Screening crystals of three elements by maximum zone-centre phonon frequency without LO shift

The aim was to find, among 8 crystals of three elements, one whose maximum zone-centre phonon frequency without LO shift is 800 cm⁻¹ to within 20 cm⁻¹, calculating candidates one after another with PET-OMat-S in UPET. The mean nearest-neighbour distance of every candidate is available from earlier calculations and is collected here.

| candidate | mean nearest-neighbour distance (Å) |
|---|---|
| Hf3Ta5N8 (Pmm2) | 2.217 |
| GdRu2Pb2 (I4/mmm) | 2.825 |
| Ga6AsN5 (Cm) | 2.011 |
| Zr3VN (Cmcm) | 2.382 |
| TiVO4 (Pc) | 1.900 |
| YTaO4 (C2/c) | 1.976 |
| HfNiSi2 (Pmn2_1) | 2.466 |
| FeCo2Cu (P4/mmm) | 2.509 |

In earlier results for crystals of three elements, the maximum zone-centre phonon frequency without LO shift was mostly lower where the mean nearest-neighbour distance was larger. The search uses this as a guide.

The first candidate is GdRu2Pb2, whose maximum zone-centre phonon frequency without LO shift comes out as 211 cm⁻¹.

The result is under the target, so the next choice was YTaO4, with its smaller mean nearest-neighbour distance of 1.976 Å. It gives 794 cm⁻¹.

The result falls within the tolerance, so this is the crystal the search was looking for.